We looked for the thickness of a film with (10-10) faces that brings the mean nearest-neighbour distance of ZnGa2Ni (P-3m1) to 2.3580 Å, with a tolerance of 0.0010 Å, using PBEsol in the unnamed plane-wave code. The calculations could be done at 6.7, 10, 13.3 and 16.7 Å only.

The first run, at 6.7 Å, gives 2.3477 Å.

The value from the first run, at the extreme setting, was too low. With only one direction left to go, we moved on to 10 Å. This run gave 2.3575 Å. This meets the target of 2.3580 Å within the tolerance, which ends the search.